The task is to find a shear strain between [1-100] and [0001] for PtS2 (CdI2 type). At that shear strain between [1-100] and [0001], the minimum direct gap should be 0.621 eV, within 0.005 eV. Calculations with rVV10 in VASP answer this. The settings at which a calculation may be performed are restricted to 0, +1.12, +2.25 and +3.38 %.

The first run is at 0 %. It gives 0.690 eV. An end setting was tried first, and the value was too high. The remaining settings all lie on one side of it. Next comes +2.25 %, which gives 0.623 eV. The value is close enough to the target. No further runs are needed.